Search over biaxial strain in the (001) plane for a wanted volume per atom of PdPtSi2 (Pmn2_1)

The volume per atom of PdPtSi2 (Pmn2_1) is to reach 14.990 Å³ within 0.020 Å³. The biaxial strain in the (001) plane needed is found by calculations with PET-OMAD-S in UPET 0.3.1. Only the settings 0, +1, +2 and +3 % are available for runs.

At 0 % the value is 14.703 Å³. It is known that stretching a crystal usually gives it more volume. With the value too low, this favours +1 %, which gives 14.842 Å³.

The last two runs, joined by a straight line, put the target near +2.1 %. At +2 %, the closest setting available: 14.989 Å³. The search is complete after three runs, as this result lies within tolerance.